**Searching among crystals of three elements for a wanted formation energy**

Using MACE-MPA-0 in MACE, we calculate the formation energy of one candidate at a time, looking among 11 crystals of three elements for one that gives -1.50 eV/atom within 0.08 eV/atom. The following table collects the mean nearest-neighbour distance of each candidate from earlier calculations.

```
candidate  structure  mean nearest-neighbour distance (Å)
TaNbW4          Cmmm                               2.7510
W4MoN5         P-6m2                               2.1671
CdSnTe2         R-3m                               3.1113
Ta3NbC4         Cmmm                               2.2328
Zr2VN3        I4/mmm                               2.1757
CoAgAs4         R-3m                               2.5299
SiCO4           P321                               1.4841
HfV3N4        I4/mmm                               2.0856
In2TeN          Imma                               2.4582
Si3GeO8          P-4                               1.6414
BaCd2As2       P-3m1                               2.8955
```

Among crystals of three elements, earlier results show that the formation energy is mostly higher when the mean nearest-neighbour distance is larger. This guides our choice of candidate.

The first candidate is Si3GeO8, and its formation energy comes out as -2.68 eV/atom. The result is below the target. Following the rule of thumb, we move to a larger mean nearest-neighbour distance and choose Zr2VN3 (2.1757 Å), which gives -1.45 eV/atom. This is within the tolerance of the target, so this crystal is the one we were looking for.